Sought: which of 12 crystals that contain silicon has a density of 6.7 g/cm³, within 0.3 g/cm³. The density is calculated with PET-OMat-S in UPET 0.3.1, one candidate at a time.

Known in advance for all candidates is the mean atomic mass, given in the following table.

```
candidate	mean atomic mass (u)
CoNi2Si6 (Cmcm)	38.3
NiPtIr2Si4 (Amm2)	93.8
Si4Ge3SnPbC3 (Cm)	57.7
TiCoPt3Si10 (R3m)	64.9
RuSi (rock salt)	64.6
Ag2SiPbO4 (P-6m2)	64.4
TaW2Si6 (C222)	79.7
Si3C (Pmn2_1)	24.1
Si2GeC (I-42d)	35.2
Pt2SiGe (P2_1/m)	122.7
Ga2Si3Ge (F222)	49.4
SiGeSn2 (R3m)	84.5
```

Earlier results for crystals that contain silicon show that those with a higher mean atomic mass mostly have a higher density. This was used to guide the choice.

For Si3C, taken first, the density is 2.7 g/cm³.

To bring the result up, Si4Ge3SnPbC3 is calculated next, with a higher mean atomic mass of 57.7 u. It gives 5.4 g/cm³.

A linear estimate from the last two results places the target near a mean atomic mass of 73.9 u. The closest remaining candidate, TaW2Si6 at 79.7 u, gives 9.5 g/cm³.

Linear estimate: a mean atomic mass of about 64.7 u. Nearest remaining candidate: RuSi, at 64.6 u. Result: 7.3 g/cm³.

The last two results, joined by a straight line, point to a mean atomic mass of about 60.5 u. Nearest among those left is Ag2SiPbO4 (64.4 u), which gives 6.6 g/cm³.

With this, a crystal matching the target of 6.7 g/cm³ is identified. The search ends here.